This search concerns Cs2InAgCl6 (Fm-3m). We want its transverse strain to come to -0.3 %, within 0.1 %, by choosing the strain along [111] under uniaxial stress. Each setting is calculated with PBEsol in CP2K 2026.2. Settings in between cannot be run. The allowed settings are -2, -1, +1 and +2 %.

The first run is at +2 %. It gives -0.6 %. So far the result is too low. Since a crystal that is stretched in one direction usually shrinks across it, we move to -1 %. The result is 0.3 %. A linear estimate from the last two runs points to about +1.0 %. We take the nearest setting, +1 %. The result is -0.3 %. This result matches -0.3 % within the tolerance. So the search is complete.

The table below lists all runs described above, in the order in which they were made.

| strain (%) | transverse strain (%) |
|---|---|
| 2 | -0.6 |
| -1 | 0.3 |
| 1 | -0.3 |